For C (R-3m), we want the biaxial strain in the (0001) plane at which its volume per atom equals 9.083 Å³ within 0.040 Å³. Runs with rev-vdW-DF2 in Quantum ESPRESSO settle this. Only the settings -2, -1, 0, +1 and +2 % were available for the calculations.

Starting with +1 %, we get 8.893 Å³.

The value so far is too low. Since stretching a crystal usually gives it more volume, the next setting should lie on the side that corrects this, so we try +2 %, which gives 9.087 Å³.

Since the result now agrees with the target within the tolerance, no further runs are needed.

To hit 9.083 Å³ exactly, interpolation between the runs suggests about +1.98 %.